At which strain along [001] under uniaxial stress does PtS (P4_2/mmc) have a band gap of 0.583 eV, within 0.020 eV? This is determined with r2SCAN calculations in VASP. The answer must come from runs at -1.5, 0, +1.5 and +3 %, since these are the only settings that can be computed.

The search begins at -1.5 %, with a result of 0.790 eV. The first run already used a setting at the end of the range, and its value came out too high. That leaves only the settings on one side of it, so the next run uses +1.5 %. It gives 0.590 eV. This is close enough to 0.583 eV. The search is complete.